# Adjusting thickness of a film with (100) faces to reach a set band gap for Li2CdSiO4 (C2/m)

The thickness of a film with (100) faces is sought at which Li2CdSiO4 (C2/m) has a band gap of 2.164 eV (tolerance 0.020 eV). Runs are done with PBE+D3 in VASP 6.6.1. All structures were first relaxed with PBEsol and then used as input. Only 4.8, 9.6, 14.4 and 19.2 Å are available as settings for the runs.

Run 1 at 9.6 Å: 1.934 eV. Below target. A run at 14.4 Å is added to determine the direction and returns 1.744 eV. Wrong direction. Going back past the earlier setting to 4.8 Å gives 2.153 eV. This meets the target: at 4.8 Å the value is 2.153 eV, after three runs.